Which of 10 crystals of space group Pmmm has a band gap of 3.25 eV, within 0.07 eV? We answer this by calculating one candidate at a time with HSE06@PBE in GPAW. The calculations used structures that had first been relaxed with PBEsol.

Before the search, the mean atomic mass of each candidate is available. The values are these:

| candidate | mean atomic mass (u) |
|---|---|
| MgAgHBr2 | 59 |
| CsSnI2Br | 117 |
| SnSiO4 | 35 |
| Ba3Sr2CdO6 | 66 |
| BaSrHfPbO6 | 71 |
| NaZnHI2 | 69 |
| HfSiGe2O8 | 40 |
| KPbIBrCl | 98 |
| Sr5CdO6 | 54 |
| RbKBrF | 56 |

Earlier results for crystals of space group Pmmm show that those with a higher mean atomic mass mostly have a smaller band gap. This guides the choice of the next candidate.

We begin with RbKBrF. Result: 5.82 eV.

That is too high, so a crystal with a higher mean atomic mass is next: KPbIBrCl, with a mean atomic mass of 98 u. It gives 1.83 eV.

Since we are below the target, we move to a lower mean atomic mass. NaZnHI2, at 69 u, gives 1.19 eV.

NaZnHI2 does not follow the rule of thumb: its result lies further from the target. This shows that the mean atomic mass is not all that matters. The search continues. Since we are below the target, we move to a lower mean atomic mass. MgAgHBr2, at 59 u, gives 3.21 eV.

This value matches the target of 3.25 eV, so the crystal is the one sought, and we stop here.